We want the strain along [001] under uniaxial stress at which Fe4Co3Ni (Im-3m) has a volume per atom of 11.58 Å³. A tolerance of 0.01 Å³ is allowed. The runs use MACE-MPA-0 in MACE. Only -4.5, -3, -1.5 and 0 % can be used as settings.

The first run is at −1.5 %. It gives 11.63 Å³.

So far the value is too high. Physics helps here: stretching a crystal usually gives it more volume. The next run therefore uses −3 % and gives 11.58 Å³. The tolerance is met, and no further run is needed.